**Progress report: shear strain between [001] and [110] and the mean nearest-neighbour distance of CeNi2SiGe (I4mm)**

My target is a mean nearest-neighbour distance of 2.4844 Å for CeNi2SiGe (I4mm), with a tolerance of 0.0007 Å. I vary the shear strain between [001] and [110] and calculate each setting with PBE in VASP. I can only run calculations at the following settings: 0, +1.12, +2.25 and +3.38 %.

I started at 0 %, which gives 2.4896 Å. Since the first value, taken at one end of the available settings, was too high, the remaining candidates all lie on a single side. Next comes +1.12 %, and it gives 2.4843 Å. This meets the target within the tolerance, so I concluded the search after two runs.